The target is an effective electron mass of 1.19 mₑ ± 0.03 mₑ for Cs2NaLaCl6 (P4/mmm). The pressure is varied, and each setting is evaluated with r2SCAN in GPAW. Of all conceivable settings, runs are possible only at 2, 4, 6 and 8 GPa.

Starting at 4 GPa gave 1.37 mₑ.

The value exceeds the target, and with a single point the direction of change is unknown. A second calculation at 6 GPa gave 1.20 mₑ.

This is within the tolerance of the target, and the search was ended after two runs.